For Si3Ge3N8 (R3), I searched for the biaxial strain in the (10-10) plane that sets its minimum direct gap to 5.50 eV, within 0.01 eV, using PBE0@PBE in GPAW. The geometries were relaxed beforehand, using PBEsol. The settings available to me were limited to -2.4, -1.6, -0.8 and 0 %.

The first calculation, at 0 %, comes out at 5.42 eV.

Because I had started at an extreme setting and fallen short, there was only one direction left to go. I moved to −1.6 % and obtained 5.56 eV.

Drawing a straight line through the last two results, I expect the target near −0.91 %. I ran the closest available setting, −0.8 %, and got 5.50 eV.

That result lies within the tolerance, so three runs were all it took.